Identification of a crystal of prescribed density among crystals of two elements

For 9 crystals of two elements, the density is computed one by one with PBE using VASP 6.6.1, until a value of 10.2 g/cm³ within 0.3 g/cm³ is found.

The following table gives the mean atomic mass, already known, for every candidate.

| candidate | structure | mean atomic mass (u) |
|---|---|---|
| MoSe3 | P4/mmm | 83 |
| HfN | Amm2 | 96 |
| BF | Amm2 | 15 |
| NaF | Pm-3n | 21 |
| TaO5 | P-62m | 43 |
| B3As5 | P4/mmm | 51 |
| BeSn | Fd-3m | 64 |
| Zr2B | P4/nmm | 64 |
| AlNi | R-3m | 43 |

Among crystals of two elements, those with a higher mean atomic mass have mostly been found to have a higher density as well. The choice is guided accordingly. The search is begun with HfN, for which 13.3 g/cm³ is obtained. Too high a value calls for a lower mean atomic mass, and BeSn, with 64 u, is calculated next, yielding 5.5 g/cm³. A straight line through the last two results puts the target at a mean atomic mass of about 83 u. Of the candidates left, MoSe3 comes nearest, at 83 u. It gives 6.5 g/cm³. On the basis of the results obtained and the rule by which the search was guided, the wanted crystal is expected to have a mean atomic mass between 83 u and 96 u. No untried candidate falls within this range, and the search is therefore closed without a match. The closest result, 13.3 g/cm³, was obtained for HfN.